### Finding the pressure that gives Ca2OF2 (Cmmm) a target band gap

The question addressed here is what pressure gives Ca2OF2 (Cmmm) a band gap of 3.439 eV, to within 0.004 eV. Each step is a calculation with r2SCAN, carried out in GPAW 26.7.0. The available settings are limited to 0, 1.5, 3 and 4.5 GPa.

The first run, at 3 GPa, gives 3.515 eV.

The value is above the target. With only one point the direction is unclear, so 0 GPa is tried next, giving 3.439 eV. The value is accepted, being within the tolerance, and the search ends.